### Tuning the volume per atom of Si2Ge3Sn (Imm2) through the strain along [010] under uniaxial stress

The aim of this part is to find the strain along [010] under uniaxial stress at which the volume per atom of Si2Ge3Sn (Imm2) reaches 23.292 Å³, to within 0.030 Å³, using PBEsol calculations in GPAW. Only the settings -3, -2, -1 and 0 % were available for the runs.

Starting at 0 %, the calculation returns 23.502 Å³. It is known that stretching a crystal usually gives it more volume. As the current value was too high, this pointed towards −1 %, and that run returned 23.366 Å³. According to a straight line through the last two points, the target lies at about −1.5 %. The nearest setting that can be used is −2 %, which gives 23.229 Å³. Neither −2 % nor −1 % meets the tolerance, although the target of 23.292 Å³ lies between their results and the two settings are neighbours. The closest result is 23.229 Å³, from −2 %. Drawing a straight line between both results gives about −1.5 % for the target.